**Screening crystals that contain aluminium by their minimum direct gap**

The task is to find, among 9 crystals that contain aluminium, one with a minimum direct gap of 2.57 eV (within 0.07 eV). Candidates are calculated one by one using optPBE-vdW in VASP.

We have the volume per atom for all candidates from earlier calculations. They are listed here.

```
candidate           volume per atom (Å³)
Al5InSb6 (C222)                   31.453
Zn2AlAgTe4 (I-42m)                30.876
LaAlAu2O4 (C2/m)                  15.413
Al5InP6 (C222)                    21.810
NaZn2AlTe4 (I-42m)                32.428
NbAlO4 (P2_12_12)                 10.446
Zn2AlAuTe4 (I-42m)                30.600
AlAgTe2 (I-42d)                   31.798
AlB2N3 (P3m1)                      7.551
```

We can use a trend seen before in crystals that contain aluminium: a larger volume per atom mostly comes with a smaller minimum direct gap. It points to the next candidate.

1. The search opens with LaAlAu2O4, whose minimum direct gap is 1.63 eV.
2. The last result sits below the target. Next comes AlB2N3, with its smaller volume per atom of 7.551 Å³, and it gives 4.41 eV.
3. By a linear estimate, the target needs a volume per atom of about 12.755 Å³. Among the remaining crystals, NbAlO4 is closest at 10.446 Å³. Its result is 2.55 eV.

That matches 2.57 eV within the tolerance, so this is our crystal.